## Searching crystals of space group R-3 for a target density

The target is a density of 3.74 g/cm³ with a tolerance of 0.20 g/cm³, among 14 crystals of space group R-3. Calculations use r2SCAN in the unnamed plane-wave code, one candidate at a time.

The following table gives the mean atomic mass, already known, for each candidate.

| candidate | mean atomic mass (u) |
|---|---|
| NbAgS3 | 59 |
| CaPbO3 | 59 |
| CaGeO3 | 32 |
| TiMnF6 | 27 |
| C | 12 |
| PdSnH6 | 29 |
| CdSnO3 | 56 |
| La2TiInO6 | 54 |
| SrHfO3 | 63 |
| AlGaS3 | 39 |
| MgTiSe3 | 62 |
| MnFeF6 | 28 |
| ZrZnO3 | 41 |
| ScAlO3 | 24 |

The choice follows a trend from earlier results for crystals of space group R-3: where the mean atomic mass is higher, the density is mostly higher as well.

1. The first candidate is PdSnH6, with a density of 4.21 g/cm³.
2. The result lies above the target. A crystal with a lower mean atomic mass comes next, ScAlO3 (24 u), and gives 3.97 g/cm³.
3. The value is too high. Moving to a lower mean atomic mass, we take C, whose mean atomic mass is 12 u, and obtain 3.55 g/cm³.

The result meets the target, so this crystal ends the search.